**Finding the share of S replaced by Se that gives LiGaS2 (I-42d) the wanted transverse speed of sound**

Calculations with SevenNet at the SevenNet-0 level are employed to determine the share of S replaced by Se at which the transverse speed of sound of LiGaS2 (I-42d) equals 2.069 km/s within 0.020 km/s. It should be kept in mind that the available settings are limited to 25, 50, 75 and 100 %.

Starting at 50 %, one obtains 2.211 km/s.
Being too high, the value calls for a second run to find the direction, and at 100 % this yields 1.914 km/s.
Linear estimation from the two most recent results places the target near 74 %. The closest setting on offer is 75 %, where the result is 2.059 km/s.
As this result falls within the tolerance around the target of 2.069 km/s, the search stopped at this point.